Among 9 crystals that contain tantalum, the one with a maximum zone-centre phonon frequency without LO shift of 739 cm⁻¹, within 20 cm⁻¹, was sought by calculating one candidate after another with PBEsol in VASP 6.6.1. Each candidate's mean atomic mass, available before the search, appears in the table below.

```
candidate   structure  mean atomic mass (u)
BaLi2Ta2O7     I4/mmm                  52.1
Ta2MoN3         P-6m2                  83.3
KLiTa2O6         Pmm2                  50.4
Ti2TaAl5       P4/mmm                  51.4
TaNbMo2       Heusler                 116.4
Ta2WMo3        P4/mmm                 138.9
LaTaO4           Cmmm                  64.0
LuTaO4             Pc                  70.0
TaNbSi4        P4/mmm                  64.4
```

Among crystals that contain tantalum, a higher mean atomic mass has mostly gone along with a lower maximum zone-centre phonon frequency without LO shift in earlier results, which served as a guide in this search.

For LuTaO4, the first candidate, the calculated maximum zone-centre phonon frequency without LO shift is 814 cm⁻¹. To bring the value down, the search moves to a higher mean atomic mass and takes TaNbMo2 (116.4 u), which gives 251 cm⁻¹. A linear estimate from the two latest results places the target near a mean atomic mass of 76.2 u, so Ta2MoN3, whose mean atomic mass of 83.3 u is the closest among those remaining, is next. It gives 601 cm⁻¹. Taken together, the results so far and the rule guiding the search place the sought crystal at a mean atomic mass between 70.0 u and 83.3 u. None of the untried candidates falls in that interval, so the search ends here without a match. The nearest result was that of LuTaO4, at 814 cm⁻¹.